# SiGe (zinc blende): thickness of a hydrogen-capped film with (110) faces required for a given band gap

This search determined the thickness of a hydrogen-capped film with (110) faces at which the band gap of SiGe (zinc blende) equalled 2.143 eV within 0.060 eV, using HSE06@PBE in GPAW 26.7.0. Before these calculations, all structures had been relaxed using PBE. Calculations could be carried out only at 4, 6, 7.9 and 9.9 Å.

The first run, at 9.9 Å, gave 1.698 eV. The first run, at an extreme setting, had fallen short of the target. With only one direction open, 7.9 Å came next. Its result was 1.866 eV. The change was in the right direction but too small. A run further along, at 4 Å, gave 2.845 eV. The target lay between the results at 4 Å and 7.9 Å, so 6 Å, between the two, was tried next. It gave 2.172 eV. This met the tolerance, and the search stopped after four runs.